Among 9 crystals that contain manganese, the search looks for one whose minimum direct gap comes to 1.99 eV, give or take 0.06 eV, calculating candidates one by one with PBE in CP2K 2026.2. Each candidate's formation energy has been calculated before, and those values are collected below.

| candidate | formation energy (eV/atom) |
|---|---|
| CaLi3MnN3 (R-3) | -0.7008 |
| Nb2MnCoSb2 (R3m) | -0.2208 |
| MnCdSe2 (I-42d) | -0.6273 |
| CsMnI3 (P6_3/mmc) | -1.1399 |
| LaMnFeIr2As12 (P-1) | -0.4396 |
| CaLi3MnAs3 (R-3) | -0.5829 |
| CaLi3MnP3 (R-3) | -0.6575 |
| MnCdS2 (I-42d) | -0.7393 |
| MnCdTe2 (I-42d) | -0.3691 |

In earlier calculations on crystals that contain manganese, a higher formation energy has mostly been accompanied by a smaller minimum direct gap, which gives the search a sensible direction.

The first candidate is CaLi3MnAs3, and its minimum direct gap comes out at 0.43 eV. Since the value is below the target, the search moves to a crystal with a lower formation energy, namely CsMnI3 (-1.1399 eV/atom), which gives 2.09 eV. That is too high, so the next candidate should have a higher formation energy: MnCdS2, with -0.7393 eV/atom. It gives 1.52 eV. The search closes here with nothing found. The results so far, read together with the rule that guided each choice, place the wanted formation energy between -1.1399 eV/atom and -0.7393 eV/atom. No candidate left to try lies in that range, and the closest any result came was CsMnI3's 2.09 eV.